We wanted to find the biaxial strain in the (100) plane at which the band gap of ScAlGa2O6 (P1) came to 3.01 eV, within 0.01 eV, and answered this with PBEsol calculations in VASP 6.6.1. Runs could be carried out only at 0, +0.5, +1 and +1.5 %, so the search was restricted to these settings.

Starting at 0 %, we found 3.05 eV.

With the first run at the end of the available range and its result too high, every remaining candidate lay on one side. We took +0.5 % next and obtained 3.01 eV.

This was within the tolerance of the target, and the search ended after two runs.